To establish the isotropic strain at which the volume per atom of PbTe (rock salt) equaled 32.08 Å³ to within 0.20 Å³, a series of LDA calculations was run in the unnamed code. Only the settings -3, -2.5, -2, -1, -0.5, 0, +0.5, +1, +1.5 and +2.5 % were available for the calculations.

At 0 %, the initial run resulted in 32.46 Å³. It is known that a stretched lattice has more volume per atom. As the current value was too high, -2.5 % was tried next and yielded 30.08 Å³. Drawing a straight line through the last two points gave an estimate of about -0.40 %. The nearest available setting was -0.5 %, which gave 31.97 Å³. The target of 32.08 Å³ was thus met within the tolerance, and no further runs were made.